For Sc4AlGeC2 (P-6m2), the task is to find the strain along [0001] under uniaxial stress at which the uniaxial stress equals 5.55 GPa to within 0.50 GPa. The runs below are PET-OMat-S calculations done in UPET. Calculations are available at -3, -1.5, +1.5 and +3 % and at no other settings.

As a starting point, we take −1.5 %. The result is −2.76 GPa.

To correct a value that is too low, we use the fact that more stretching needs more tensile stress. This leads to +1.5 %, and the run gives 2.65 GPa.

A straight line through the last two runs reaches the target at about +3.1 %. The nearest available setting is +3 %, which gives 5.26 GPa.

With this result close enough to 5.55 GPa, the search ends after three runs.

For reference, the following table collects every run from this section in the order they were made.

\begin{tabular}{lr}
\hline
strain (\%) & uniaxial stress (GPa) \\
\hline
-1.5 & -2.76 \\
1.5 & 2.65 \\
3 & 5.26 \\
\hline
\end{tabular}